Our goal is a crystal with an ionisation energy of 5.65 eV, allowing 0.09 eV either way. There are 10 films with (110) faces that contain oxygen to choose from, and each calculation, done with PBEsol in the unnamed code, covers one of them. Here is the mean nearest-neighbour distance of each candidate, taken from earlier calculations.

```
candidate      crystal structure                    film  mean nearest-neighbour distance (Å)
V2Mn2O7(110)                C2/m                   5.0 Å                                 1.78
HfSiO4(110)             I4_1/amd                  11.6 Å                                 1.72
Hf2SO3(110)                    –  11 Å, S at the surface                                 2.12
Sr2SnO4(110)                Cmce                  10.4 Å                                 2.14
Y2Si2O7(110)                C2/m                   5.4 Å                                 1.73
SnPbO3(110)                 Cmcm                  12.4 Å                                 2.10
Ba2YNbO6(110)              Fm-3m                   8.9 Å                                 2.14
Ti3Pb2O8(110)               C2/m                   5.3 Å                                 1.92
YPO4(110)               I4_1/amd                  12.2 Å                                 1.67
ThSiO4(110)             I4_1/amd                   7.6 Å                                 1.76
```

Among films with (110) faces that contain oxygen, a larger mean nearest-neighbour distance has mostly gone with a lower ionisation energy in earlier results, which tells us where to look. First up is ThSiO4(110), with a result of 7.01 eV. Since the result exceeds the target, the next candidate has a larger mean nearest-neighbour distance. This is Ti3Pb2O8(110) (1.92 Å), which gives 5.62 eV. This crystal fits the target, and the search is done.